### Finding the biaxial strain in the (0001) plane that gives SnSe2 (CdI2 type) a target density

Calculations with PBE+D3(BJ) in VASP are used to find out at which biaxial strain in the (0001) plane the density of SnSe2 (CdI2 type) equals 5.94 g/cm³, to within 0.01 g/cm³. Runs are available only at the following settings: -2, -1, 0, +1 and +2 %.

A first run is made at 0 %. It gives 5.98 g/cm³. The current result is too high. Since stretching a crystal usually lowers its density, the next setting is chosen on the side that corrects this, which is +2 %. It gives 5.90 g/cm³. A straight line through the last two runs reaches the target at about +1.0 %. The nearest available setting is +1 %, which gives 5.94 g/cm³. With this result inside the tolerance, the workflow stops, having used three runs in total.

For reference, the following table gives each run in sequence, as it was performed.

| strain (%) | density (g/cm³) |
|---|---|
| 0 | 5.98 |
| 2 | 5.90 |
| 1 | 5.94 |